### Search among crystals that contain sulfur for a prescribed minimum direct gap

Which of 11 crystals that contain sulfur has a minimum direct gap of 1.075 eV within 0.080 eV? To answer this, the minimum direct gap was calculated candidate by candidate using PBE+SOC in VASP. All crystal structures were relaxed beforehand with PBEsol. The mean atomic mass of each candidate, known beforehand, is listed below.

```
candidate   structure  mean atomic mass (u)
Sn2Pb2SeS3         Cm                103.37
HgS            P3_121                116.33
Be4PbSe4S        Imm2                 59.12
Sr4SeS3         Pm-3m                 65.70
Mg2Sn2SeS3         Cm                 57.65
BaPb3Se2S2       R-3m                122.62
SrPb3Se2S2       R-3m                116.41
Cd2Sn2SeS3         Cm                 79.67
Sn2PbSe2S       P-3m1                105.77
Be4CdSe4S        Imm2                 49.64
ZnS          wurtzite                 48.72
```

Earlier results for crystals that contain sulfur show that those with a higher mean atomic mass mostly have a smaller minimum direct gap. This trend guided the choice of candidates. The first candidate is Be4PbSe4S, with a minimum direct gap of 0.953 eV. Too low. Moving to a lower mean atomic mass, the next candidate is Be4CdSe4S (49.64 u), which yields 2.335 eV. The linear estimate from the last two results is a mean atomic mass of about 58.28 u. The closest remaining candidate is Mg2Sn2SeS3, with 57.65 u, and it yields 1.042 eV. This crystal meets the criterion, and the search stops here.